Progress on finding the biaxial strain in the (0001) plane that gives Pd4Se3S5 (R3) the wanted volume per atom

The question for this part of the work was at what biaxial strain in the (0001) plane the volume per atom of Pd4Se3S5 (R3) comes to 17.882 Å³, within 0.020 Å³. We answered it with PET-OMAD-S calculations in UPET 0.3.1. Only the settings -1.6, -0.8, 0, +0.8 and +1.6 % were available for runs, and no values between them have been computed.

The first run, at 0 %, gave 17.759 Å³. The value obtained so far was too low, and since stretching a crystal usually gives it more volume, the search moved to +0.8 %, which gave 17.879 Å³. Since this is within the tolerance, the search was complete.